We want to find the biaxial strain in the (0001) plane at which Ru4Si3Ge (R3) has a strain normal to the plane of 0.7 %, to within 0.1 %. The calculations use PET-OMAD-S in UPET. In this set of calculations, runs are possible at -2, -1, +1 and +2 % and nowhere in between.

The first run, at +1 %, gives -0.7 %. The current value is too low. From physics, a crystal that is stretched in a plane usually gets thinner across it, so the search moves on to -2 %. The result is 1.5 %. A straight line through the last two runs reaches the target at about -0.9 %. The nearest available setting is -1 %, and it gives 0.7 %. That is within the tolerance, so the search ends here after three runs.